Target: an in-plane stress of −3.2 GPa for CdF2 (fluorite), within 0.3 GPa. The setting varied is biaxial strain in the (001) plane, and the in-plane stress is calculated with PBEsol using Quantum ESPRESSO. Runs are available only at -1.6, -0.8, +0.8 and +1.6 %.

The first run, at +1.6 %, gives 3.0 GPa. So far the value is too high, and more stretching needs more tensile stress. On that basis −0.8 % is next. Outcome: −1.6 GPa.

The next setting comes from a straight line through the last two runs, which hits the target at roughly −1.63 %. Nearest available is −1.6 %, with −3.2 GPa. That is within tolerance of the target, so the search stops here.